The mean nearest-neighbour distance is to be 2.7069 Å, within 0.0300 Å, for one of 13 crystals that contain tin. Candidates are calculated singly with PET-OMat-S, using UPET 0.3.1. The mean atomic mass, already known for each candidate, is listed below.

<table>
<tr><th>candidate</th><th>structure</th><th>mean atomic mass (u)</th></tr>
<tr><td>CdAg2SnTe2Se2</td><td>Aem2</td><td>108</td></tr>
<tr><td>Cu2SnSb</td><td>P-6m2</td><td>92</td></tr>
<tr><td>Hf2GeSnO8</td><td>Cmm2</td><td>56</td></tr>
<tr><td>Fe3Sn</td><td>Cu3Au type</td><td>72</td></tr>
<tr><td>MgSnO3</td><td>R32</td><td>38</td></tr>
<tr><td>MnNiGeSn</td><td>F-43m</td><td>76</td></tr>
<tr><td>Ag2WSnO6</td><td>R-3</td><td>61</td></tr>
<tr><td>TaSiSnC</td><td>Pmm2</td><td>85</td></tr>
<tr><td>ScGeSnSb3Te8</td><td>Pm</td><td>116</td></tr>
<tr><td>PtSnSe4</td><td>Imma</td><td>105</td></tr>
<tr><td>Si3SnS8</td><td>C2</td><td>38</td></tr>
<tr><td>Si2SnC3</td><td>I-4m2</td><td>35</td></tr>
<tr><td>PtSiSnC</td><td>P3m1</td><td>88</td></tr>
</table>

Among crystals that contain tin, a higher mean atomic mass has mostly gone with a larger mean nearest-neighbour distance in earlier results, and we use this to choose.

The calculation for Si2SnC3, taken first, gives 1.9575 Å.

Below target, so the next candidate has a higher mean atomic mass. This is Cu2SnSb, at 92 u, giving 2.6313 Å.

From the last two results, a straight line places the target at about 98 u in mean atomic mass. We take PtSnSe4 (105 u) and obtain 2.5718 Å.

For PtSnSe4 the value moved the wrong way, so the mean atomic mass is clearly not the only factor. The search carries on. Since the value falls short of the target, we choose a higher mean atomic mass: ScGeSnSb3Te8 (116 u), which gives 2.9209 Å.

The linear estimate for the mean atomic mass is about 109 u. The nearest candidate left is CdAg2SnTe2Se2 (108 u), giving 2.6875 Å.

We have found the crystal matching 2.7069 Å, after five runs.